Tuning the change in volume per atom of Cu2Ag2PF (P4mm): a search over pressure

Runs with LDA in the unnamed plane-wave code are used to determine the pressure at which Cu2Ag2PF (P4mm) has a change in volume per atom of -13.3 %, within 0.5 %. Runs can be carried out at 5, 10, 15 and 20 GPa, and nowhere in between.

The initial calculation, at 5 GPa, returns -8.7 %.

A value above the target from the first run, taken at an end of the range, leaves only one direction open. Next in that direction is 10 GPa, with a result of -12.1 %.

Continuing in the same direction, the next run at 20 GPa gives -17.1 %.

Between 10 GPa and 20 GPa the value must pass the target. At 15 GPa, in between, the result is -14.8 %.

The search ends without a match. Settings 10 GPa and 15 GPa are neighbours whose results bracket -13.3 %, yet both fall outside the tolerance. Of the two, 10 GPa comes closest at -12.1 %. Linear interpolation puts the target at roughly 12.2 GPa.